Finding a crystal of the desired ionisation energy among films that contain antimony

The search covered 13 films that contain antimony, and the aim was an ionisation energy of 4.75 eV, within 0.03 eV. The ionisation energy was obtained for each candidate in turn with LDA in VASP. For each candidate, the mean nearest-neighbour distance was available from previous calculations, as the table shows.

| candidate | crystal structure | film | mean nearest-neighbour distance (Å) |
|---|---|---|---|
| Sb4Te3Se3(010) | Cm | 4.1 Å | 2.63 |
| BiSb3Te4S2(010) | Cm | 4.2 Å | 2.62 |
| In5SbAs2P2(100) | I-4m2 | 8.6 Å | 2.57 |
| CaZn2Sb2(11-20) | P-3m1 | 4.4 Å | 2.70 |
| AlIn2SbAs2(010) | Imm2 | 4.3 Å | 2.54 |
| BiSb(11-20) | R3m | 11.0 Å | 2.90 |
| LiZnSb(11-20) | P6_3mc | 4.3 Å | 2.58 |
| ZnSnSb2(110) | I-42d | 4.4 Å | 2.63 |
| GaInSb2(11-20) | R3m | 8.9 Å | 2.66 |
| Al2Ga2In2SbAs5(11-20) | – | 8 Å, Sb at the surface | 2.46 |
| CdSb(010) | Pbca | 12.2 Å | 2.76 |
| GaAlSb2(11-20) | R3m | 4.3 Å | 2.59 |
| SrLiSb(010) | Pnma | 9.5 Å | 2.85 |

Earlier results for films that contain antimony had shown that those with a larger mean nearest-neighbour distance mostly had a lower ionisation energy, and this guided the choice.

The search began with ZnSnSb2(110), which gave 4.96 eV.

This was too high, so a crystal with a larger mean nearest-neighbour distance was taken next: CaZn2Sb2(11-20), whose mean nearest-neighbour distance was 2.70 Å. It gave 4.78 eV.

With this, the crystal in question had been found, and the search concluded.